# Search over biaxial strain in the (11-20) plane for a wanted density of ZrWC (P3m1)

What biaxial strain in the (11-20) plane brings the density of ZrWC (P3m1) to 11.165 g/cm³, within 0.020 g/cm³? This was settled by calculations with r2SCAN, using VASP 6.6.1. No runs can be made at settings other than -2.25, -1.5, -0.75 and 0 %.

At 0 %, the first run gave 11.022 g/cm³.

Because the result so far was too low and stretching a crystal usually lowers its density, −1.5 % was chosen next. It gave 11.234 g/cm³.

By a linear estimate through the last two runs, about −1.01 % would be needed. At −0.75 %, the nearest setting available, 11.128 g/cm³ was obtained.

The search ended without a suitable setting. The results for −1.5 % and −0.75 %, which are neighbours among the available settings, enclose the target of 11.165 g/cm³, yet both lie outside the tolerance. −0.75 % comes closest, at 11.128 g/cm³, and linear interpolation between the two gives about −1.01 % for the target.